This search asks which of 11 films with (11-20) faces that contain selenium has an electron affinity of 3.79 eV, within 0.04 eV. We calculate the electron affinity with PBEsol in VASP, one candidate at a time. Earlier calculations give the band gap of each candidate, listed below.

<table>
<tr><th>candidate</th><th>crystal structure</th><th>film</th><th>band gap (eV)</th></tr>
<tr><td>Pb5TeSe4(11-20)</td><td>R-3m</td><td>8.7 Å</td><td>0.940</td></tr>
<tr><td>MgZnSeS(11-20)</td><td>P3m1</td><td>10.0 Å</td><td>2.462</td></tr>
<tr><td>Zn2CdSe2S(11-20)</td><td>P3m1</td><td>10.1 Å</td><td>1.677</td></tr>
<tr><td>Cd5Se2S3(11-20)</td><td>R3m</td><td>8.4 Å</td><td>1.538</td></tr>
<tr><td>GeSn2Te2Se(11-20)</td><td>P3m1</td><td>4.3 Å</td><td>0.759</td></tr>
<tr><td>ZnSnTeSe(11-20)</td><td>R3m</td><td>10.2 Å</td><td>1.013</td></tr>
<tr><td>TlBiTeSe(11-20)</td><td>R3m</td><td>6.5 Å</td><td>0.249</td></tr>
<tr><td>Cd2TeSe(11-20)</td><td>P3m1</td><td>8.9 Å</td><td>1.516</td></tr>
<tr><td>Hg5Te2Se2S(11-20)</td><td>R3m</td><td>6.6 Å</td><td>0.717</td></tr>
<tr><td>CdPbSeS(11-20)</td><td>R3m</td><td>8.0 Å</td><td>1.539</td></tr>
<tr><td>MgBeSe2(11-20)</td><td>P3m1</td><td>7.8 Å</td><td>3.005</td></tr>
</table>

Earlier results for films with (11-20) faces that contain selenium show that those with a larger band gap mostly have a smaller electron affinity. This guides the choice among the candidates.

TlBiTeSe(11-20) comes first and gives an electron affinity of 4.17 eV. Since the value is too high, we move to a larger band gap and calculate Pb5TeSe4(11-20) (0.940 eV), which yields 3.82 eV. This is the crystal the search looks for, so the search stops.